# Selecting from crystals of space group I-4m2 on the basis of volume per atom

This study searches 12 crystals of space group I-4m2 for a volume per atom of 32.2 Å³ within 0.9 Å³. Each candidate is evaluated in turn with PBE as implemented in Quantum ESPRESSO.

Each candidate is listed below together with its mean atomic mass, which is known beforehand.

| candidate | mean atomic mass (u) |
|---|---|
| Si4GeSn | 50.6 |
| CdHg2Te2Se | 141.3 |
| SrZnPdSi2 | 63.1 |
| In3Sb2P | 103.2 |
| AlIn2Sb2P | 88.5 |
| MgCd2Se3 | 81.0 |
| Sc2InBN4 | 33.9 |
| AlSb | 74.4 |
| NbSi4C5 | 26.5 |
| Al3As2N | 40.8 |
| MnMoN | 55.0 |
| In5Sb3P2 | 100.1 |

Among crystals of space group I-4m2, previous calculations show that a higher mean atomic mass generally accompanies a larger volume per atom. The selection is informed by this correlation.

We begin with AlIn2Sb2P, for which the volume per atom is 30.8 Å³.

The result is below the target, so In5Sb3P2, with a higher mean atomic mass of 100.1 u, is calculated next and gives 32.1 Å³.

The target is reproduced within the tolerance, and this crystal is accordingly selected.